### Selection of crystals of space group I-4 that contain nitrogen by minimum direct gap

This entry searches 13 crystals of space group I-4 that contain nitrogen for a minimum direct gap of 1.3 eV, within 0.1 eV. Each candidate is calculated in turn with r2SCAN in VASP. For each candidate, the volume per atom is known from earlier calculations. The values follow.

| candidate | volume per atom (Å³) |
|---|---|
| YAlGa2N4 | 12.6 |
| Zn2GaPN4 | 10.6 |
| ZrSi4GeN8 | 10.7 |
| AlIn2BN4 | 11.2 |
| AlGaIn2N4 | 13.0 |
| ScAlIn2N4 | 13.9 |
| YAlIn2N4 | 14.7 |
| AlIn2AsN4 | 14.1 |
| GaIn4N5 | 14.7 |
| HfSi5N8 | 10.4 |
| YScGa2N4 | 13.7 |
| Al4As2PN | 18.3 |
| Zn2AlPN4 | 10.4 |

Among crystals of space group I-4 that contain nitrogen, those with a larger volume per atom mostly have a smaller minimum direct gap. The search uses this as a guide. First candidate: HfSi5N8, with a minimum direct gap of 4.0 eV. Too high. YAlIn2N4 is chosen next for its larger volume per atom of 14.7 Å³. The result is 2.0 eV. This is too high. A crystal with a larger volume per atom is next: Al4As2PN, with 18.3 Å³. It gives 1.3 eV. That is close enough to 1.3 eV. This crystal is the one looked for.